The goal is a band gap of 3.7 eV, within 0.2 eV, among 10 crystals of space group F-43m. We calculate candidates one by one with r2SCAN in VASP 6.6.1. We take the structures from an earlier relaxation with PBE.

Below, each candidate comes with its known mean atomic mass.

| candidate | mean atomic mass (u) |
|---|---|
| SrTiSnPbO6 | 56 |
| GaMo4Se8 | 83 |
| CsRbScInF6 | 49 |
| KBH4 | 9 |
| MgZnAl4O8 | 23 |
| SrTiSnPbS6 | 65 |
| CuSO4 | 27 |
| SrTiSnPbSe6 | 94 |
| BaCaLuAsO6 | 52 |
| LiInIr4O8 | 73 |

We choose candidates using a trend from earlier results for crystals of space group F-43m: where the mean atomic mass is higher, the band gap is mostly smaller. Our first calculation, for SrTiSnPbO6, yields 3.3 eV. This is too low, so we move to a crystal with a lower mean atomic mass: CsRbScInF6, with 49 u. It gives 4.4 eV. Fitting a straight line to the last two results gives about 53 u for the mean atomic mass. The closest candidate left is BaCaLuAsO6 (52 u), which yields 3.7 eV. This is the crystal we look for, and no further candidates are needed.